## A search among crystals that contain tin for a chosen Young's modulus

Calculations with PBE in the unnamed plane-wave code were made, one candidate at a time, to find which of 13 crystals that contain tin reached a Young's modulus of 55 GPa, within 5 GPa.

For each candidate, the mean nearest-neighbour distance from earlier calculations is collected in the table below.

```
candidate       structure  mean nearest-neighbour distance (Å)
Sn3N4                P31c                                2.051
SrCaSn2O6            Pmm2                                2.156
SrSn3Te4            Pm-3m                                3.250
ScAuSn       half-Heusler                                2.820
Ni2AuSn          P4_2/mmc                                2.669
Mg2SiSnN4             I-4                                1.898
ZrSnS4               Imma                                2.576
HfGe2SnO8              Cm                                1.937
LuSc3Au4Sn4         P-43m                                2.824
BeCdSn2P4             I-4                                2.343
Zr4Ni3PdSn4         P-43m                                2.679
HgSnCO                R3m                                2.109
GeSn2N4             I-42d                                1.931
```

In selecting candidates, I relied on the trend found earlier for crystals that contain tin: those with a larger mean nearest-neighbour distance mostly showed a lower Young's modulus. First, HfGe2SnO8 was calculated, with a result of 162 GPa. To bring the value down, the search moved to a larger mean nearest-neighbour distance: LuSc3Au4Sn4, with 2.824 Å, gave 112 GPa. Since the result was too high, the next candidate was chosen with a larger mean nearest-neighbour distance. This was SrSn3Te4 (3.250 Å), which gave 56 GPa. This crystal therefore matched the target of 55 GPa, and the search was complete after three runs.